**A crystal with a chosen volume per atom, picked from crystals that contain zirconium**

Among 11 crystals that contain zirconium, which one has a volume per atom of 17.27 Å³, within 0.80 Å³? PBE calculations in the unnamed plane-wave code are run for one candidate at a time.

The mean atomic mass of each candidate is already known:

| candidate | structure | mean atomic mass (u) |
|---|---|---|
| ZrSi7 | R3m | 36.0 |
| RbZrO2 | P-3m1 | 52.2 |
| Mg2ZrH6 | Fm-3m | 16.2 |
| Zr3SiO | Pm-3m | 63.6 |
| ZrMoSe4 | P4/mmm | 83.8 |
| CaZrGe | P4/mmm | 68.0 |
| Zr2PdS3 | P4/mmm | 64.2 |
| Zr3GeTe4 | P-6m2 | 107.1 |
| ZrTi2B3 | P-6m2 | 36.6 |
| Zr2F | P4_2/nmc | 67.1 |
| Zr4Si3 | P6/mmm | 64.2 |

The choice follows a trend seen in earlier results for crystals that contain zirconium. There, a higher mean atomic mass mostly means a larger volume per atom.

1. First candidate: Zr2F, with 18.85 Å³.
2. The result is above the target. Zr2PdS3 has a lower mean atomic mass (64.2 u) and is tried next. It gives 16.88 Å³.

That matches 17.27 Å³. Search done after two runs.